Finding the pressure that gives MgMoN2 (P6_3/mmc) a chosen minimum optical phonon frequency

For MgMoN2 (P6_3/mmc), we look for the pressure that gives a minimum optical phonon frequency of 126.49 cm⁻¹, to within 0.70 cm⁻¹. Each run is a PBEsol calculation in VASP. We can carry out runs at 0, 4, 8, 12 and 16 GPa and at no other settings.

We begin at 8 GPa and obtain 130.33 cm⁻¹.

This is too high, and a single run does not tell us which way to go. A second run at 0 GPa gives 122.44 cm⁻¹.

A straight line through the last two runs reaches the target at about 4.1 GPa. The nearest setting available is 4 GPa, which gives 126.51 cm⁻¹.

The search is finished, since this value is close enough to 126.49 cm⁻¹. It took three runs.